### Setting the lattice parameter c of ZnSnO2 (Imma) through the pressure

The goal is a lattice parameter c of 8.2341 Å for ZnSnO2 (Imma), within 0.0600 Å. We look for the pressure that gives it. The runs use r2SCAN in VASP 6.6.1. There are runs at 0, 2, 4 and 6 GPa. Those are the only settings we can use.

First try: 6 GPa. That gives 8.0357 Å. Right now we are too low. From physics, pressure usually shortens the lattice parameters. So the next run should use 2 GPa. That run gives 8.5871 Å. The last two runs define a straight line. That line reaches the target around 4.6 GPa. So we go to 4 GPa, which gives 8.2565 Å. That is close enough to the target. The search took three runs.